Target: an effective hole mass of 0.289 mₑ, within 0.050 mₑ. Candidates: 9 crystals that contain sulfur. Method: PBE+D3(BJ) in Quantum ESPRESSO, one calculation at a time.

Below is the band gap for each candidate, taken from earlier calculations.

| candidate | band gap (eV) |
|---|---|
| CuH4C5SN3 (P2_1) | 1.253 |
| In4Se3S (P-6m2) | 0.331 |
| Sn3Se4S2 (R3) | 0.539 |
| Al8Te3Se3S2 (Pm) | 0.923 |
| Bi4S4ICl3 (Pm) | 1.546 |
| As2Se3S11 (P-1) | 0.802 |
| Ga2SeS (P6_3mc) | 1.185 |
| In4Te2SeS (Pm) | 0.296 |
| LiS2ClO2 (Imm2) | 1.943 |

In crystals that contain sulfur, the effective hole mass is mostly larger where the band gap is larger. Earlier results show this, and we use it to choose.

1. The search begins with Bi4S4ICl3, whose effective hole mass is 0.715 mₑ.
2. Since the result is too high, the next candidate has a smaller band gap. This is Ga2SeS, with 1.185 eV. Its result: 0.318 mₑ.

That is close enough to 0.289 mₑ. This crystal is the answer.